Finding a target formation energy among crystals that contain lithium

We are looking for a crystal among 11 crystals that contain lithium whose formation energy is -2.05 eV/atom, give or take 0.07 eV/atom. Each candidate is calculated separately with PBE in VASP. For each candidate, the mean nearest-neighbour distance is known from previous calculations:

| candidate | structure | mean nearest-neighbour distance (Å) |
|---|---|---|
| LiMgSb | half-Heusler | 2.7625 |
| LiBiTe2 | R-3m | 3.0794 |
| LiAlPb2O6 | P4/mmm | 2.2670 |
| LiPt | WC type | 2.6494 |
| LiMnPO4 | R-3 | 1.6682 |
| LiAgO | P6_3/mmc | 2.1422 |
| Li2CdCl4 | spinel | 2.5332 |
| Li2NbV3O8 | R-3m | 1.9745 |
| Li2NbVO6 | Amm2 | 1.8323 |
| LiNbTeO6 | R3 | 1.9346 |
| K3LiCr2O8 | P-3m1 | 1.9341 |

For crystals that contain lithium, earlier results suggest that the mean nearest-neighbour distance and the formation energy rise together: a larger mean nearest-neighbour distance mostly means a higher formation energy. The choice of candidate follows this rule.

The first candidate is Li2CdCl4, and its formation energy comes out as -1.52 eV/atom.

To bring the result down, we choose LiAlPb2O6, whose mean nearest-neighbour distance of 2.2670 Å is smaller. Its result is -0.66 eV/atom.

The result for LiAlPb2O6 breaks the rule of thumb, a reminder that the mean nearest-neighbour distance is not the only factor. The search continues. Since the result is too high, the next candidate should have a smaller mean nearest-neighbour distance. We take Li2NbVO6 (1.8323 Å) and get -2.39 eV/atom.

A linear estimate from the last two results points to a mean nearest-neighbour distance of roughly 1.9177 Å. The closest candidate left is K3LiCr2O8, at 1.9341 Å, which gives -2.04 eV/atom.

Its value is close enough to -2.05 eV/atom, which makes it the crystal we wanted. The search took four runs.